## Biaxial strain in the (001) plane as a means to set the elastic constant C11 of GaInP2 (P-4m2)

At which biaxial strain in the (001) plane does the elastic constant C11 of GaInP2 (P-4m2) reach 129 GPa, within 1 GPa? We answer this with PBEsol calculations in Quantum ESPRESSO. Calculations are available only at -2, -1, 0, +1 and +2 %.

We begin at -2 % and obtain 145 GPa. An end setting was tried first, and its result exceeded the target. Settings on one side are left, so 0 % is run next, yielding 134 GPa.

The linear estimate is about +0.9 %. Its nearest available setting, +1 %, returns 129 GPa. With this result within tolerance, the search for 129 GPa ends.

The table below lists every run in chronological order.

```
strain (%)  C11 (GPa)
-2                145
0                 134
1                 129
```